We're looking among 12 crystals of space group Imm2 for one with a maximum zone-centre phonon frequency without LO shift of 168.28 cm⁻¹, give or take 20.00 cm⁻¹. Each candidate is calculated with MACE-MPA-0 in MACE 0.3.16, one after the other.

So before starting, here is the bulk modulus of each candidate, as found in earlier calculations.

```
candidate	bulk modulus (GPa)
Si2GeSnC2	86
MnCd4Te5	35
Zr3Si3N8	139
Zn6CuO7	125
AlGa2Sb2As	53
Al4GaP5	92
CdHg2S3	49
ZrHfNb2Si8	158
K2La2Sb2O	35
TaVP2	202
HfNb2VSi8	159
CeZnCu	66
```

For crystals of space group Imm2, the bulk modulus and the maximum zone-centre phonon frequency without LO shift have mostly risen together in earlier results: a higher bulk modulus, a higher maximum zone-centre phonon frequency without LO shift. That tells us where to look next.

The first candidate is ZrHfNb2Si8, which gives 396.78 cm⁻¹.

Since that's too high, we look for a lower bulk modulus. For Si2GeSnC2 the bulk modulus is 86 GPa, and the result is 680.04 cm⁻¹.

The rule of thumb doesn't hold for Si2GeSnC2: the result got further from the target, so other things matter besides the bulk modulus. Since that's too high, we look for a lower bulk modulus. For MnCd4Te5 the bulk modulus is 35 GPa, and the result is 170.68 cm⁻¹.

So this crystal is the match, and the search ends after three runs.